Target formation energy among crystals of four elements

Which of 12 crystals of four elements has a formation energy of -0.3673 eV/atom, within 0.0700 eV/atom? Candidates were calculated one at a time with RPBE+D3 in VASP.

Each candidate's volume per atom, known from previous calculations, is shown in the table below.

```
candidate     structure  volume per atom (Å³)
BiSbTe2Se           R3m                 32.26
MgZn2CdTe4           Pm                 31.75
ZnCdSiS4           Imma                 19.52
Mg2Hg4Te3Se3       P3m1                 32.01
AlGaIn2O6         P-6m2                 11.65
In6Sb3AsP2         P31m                 31.53
AlGaIn2S6         P-6m2                 21.31
Si2GeSnO8            P1                 16.92
In6Sb3As2P         P31m                 32.08
Cu2ZnSnSe4          I-4                 23.12
ZnCdGeS4           Imma                 20.47
ZnCdSn2O6            R3                 12.73
```

For crystals of four elements, a larger volume per atom had mostly gone with a higher formation energy in earlier results, and this was used to decide which candidate to try.

The calculation for ZnCdSiS4, taken first, gave -0.5645 eV/atom. The value was below the target. A larger volume per atom was needed, and AlGaIn2S6, at 21.31 Å³, gave -0.6947 eV/atom. With AlGaIn2S6, the result moved away from the target despite its volume per atom. The rule of thumb did not hold here, and the search went on. Since the value fell short of the target, Cu2ZnSnSe4, with its larger volume per atom of 23.12 Å³, was taken next, giving -0.3905 eV/atom. Its result matched -0.3673 eV/atom within the tolerance, which made it the crystal looked for.